### Finding the pressure at which LiCu2Si (Heusler) reaches a target mean nearest-neighbour distance

Calculations with r2SCAN in VASP are used to determine the pressure at which the mean nearest-neighbour distance of LiCu2Si (Heusler) equals 2.41 Å, within a tolerance of 0.01 Å. Calculations can be carried out only at the following settings: 0, 5, 10, 15 and 20 GPa.

Starting at 0 GPa, the value comes out as 2.47 Å. It is known that pressure usually brings the atoms closer together. With the present value too high, the search therefore continues with 10 GPa, and the result is 2.41 Å. With this value the target of 2.41 Å is met within the tolerance, and the search is finished.